This section finds the biaxial strain in the (0001) plane that gives AlGaIn2O6 (R3) a band gap of 1.77 eV. The tolerance is 0.02 eV. LDA calculations in SIESTA are used. The geometries used here come from a prior PBE relaxation. Runs are possible only at 0, +0.8, +1.6 and +2.4 %.

First run: 0 %, giving 1.87 eV. The first run was at an end of the available range, and the result came out too high. This leaves settings on one side only. The next choice is +0.8 %, which gives 1.77 eV. That is close enough to 1.77 eV. No further runs are needed.